This study seeks the biaxial strain in the (100) plane that brings the volume per atom of Ti2VCN2 (C2/m) to 9.371 Å³, within 0.005 Å³, by means of CHGNet 0.3.0 calculations with the chgnet package. Runs could be performed exclusively at -1.5, -1, -0.5 and 0 %, and no intermediate settings were considered.

The search starts at 0 % and returns 9.477 Å³.
The current value is too high. As stretching a crystal usually gives it more volume, the appropriate next setting is -1 %, for which the calculation returned 9.407 Å³.
A straight line through the last two runs reaches the target at approximately -1.51 %. The nearest available setting, -1.5 %, gives 9.370 Å³.
The result agrees with the target of 9.371 Å³ within the tolerance, which concludes the search.